# Which of the crystals of space group Cm that contain selenium meets a formation energy target

Target formation energy -0.487 eV/atom, tolerance 0.030 eV/atom, among 10 crystals of space group Cm that contain selenium. Calculations one candidate at a time, LDA in GPAW 26.7.0. The mean atomic mass is already known for each candidate:

| candidate | mean atomic mass (u) |
|---|---|
| Mg6Te3SeS2 | 55.98 |
| Zn5CdTeSe3S2 | 72.33 |
| CrPdSeO | 63.35 |
| Zn6Te3SeS2 | 76.51 |
| Cs2Zn2Sb2SeS5 | 73.28 |
| Hg6Te3SeS2 | 144.12 |
| Mg2ZnSeS2 | 42.85 |
| Cs2Hg2Sb2SeS5 | 95.82 |
| Cs2Hg2Sb2Se3S3 | 103.63 |
| LiPSe2 | 48.96 |

Among crystals of space group Cm that contain selenium, those with a higher mean atomic mass have mostly had a higher formation energy in earlier results. The choice follows this trend.

For Mg2ZnSeS2, calculated first, the result is -1.206 eV/atom.

A higher mean atomic mass should raise the result. Candidate Cs2Hg2Sb2Se3S3 (103.63 u) gives -0.577 eV/atom.

Since the value is below the target, Hg6Te3SeS2 follows, with its higher mean atomic mass of 144.12 u. It gives -0.191 eV/atom.

No crystal found. The results and the search rule place the mean atomic mass of the wanted crystal between 103.63 u and 144.12 u. None of the remaining untried candidates lies in that interval. Nearest value: -0.577 eV/atom, for Cs2Hg2Sb2Se3S3.